The question addressed here is what biaxial strain in the (001) plane gives AlAgTe2 (I-42d) a density of 5.19 g/cm³, allowing a deviation of 0.01 g/cm³. It is answered by calculations with PBE in VASP 6.6.1. Only the following settings can be computed: -0.8, 0, +0.8 and +1.6 %.

The value obtained at 0 %, the starting point, is 5.15 g/cm³.

So far the value is too low. It is known that stretching a crystal usually lowers its density. The search therefore continues with −0.8 %, and the result is 5.18 g/cm³.

The tolerance is satisfied with this run, which concludes the search after two runs.